I search for the thickness of a film with (001) faces that brings the mean nearest-neighbour distance of CaBr2 (rutile) to 2.7793 Å ± 0.0007 Å, calculating with PBEsol in SIESTA 5.4.2. Available settings: 4.4, 6.6, 8.8 and 11 Å. Calculations at other settings are not possible.

The first run, at 6.6 Å, gives 2.7770 Å. The value falls short of the target. With only one run I cannot tell which way to go, so I try 4.4 Å, which gives 2.7715 Å. The last step went the wrong way, so I try 8.8 Å, on the other side. It gives 2.7788 Å. This result lies within the tolerance of the target, and I stop after three runs.